We want the pressure at which BaAgBi (P6_3/mmc) has a lattice parameter a of 5.0304 Å, within 0.0020 Å. To find it, runs are made with optB88-vdW in CP2K 2026.2. A run may be requested at 0, 0.5, 1 and 1.5 GPa, but not at any other setting.

A first calculation at 0 GPa yields 5.0576 Å.

As things stand the result is too high. We know that pressure usually shortens the lattice parameters, and this points towards 0.5 GPa. That setting gives 5.0428 Å.

The last two points, joined by a straight line, reach the target at about 0.92 GPa. The closest available setting, 1 GPa, gives 5.0294 Å.

The result falls within the tolerance, so no further runs are needed. In all, three runs were made.

Taken together, the runs form the table below, arranged in the order in which they were made.

| pressure (GPa) | a (Å) |
|---|---|
| 0 | 5.0576 |
| 0.5 | 5.0428 |
| 1 | 5.0294 |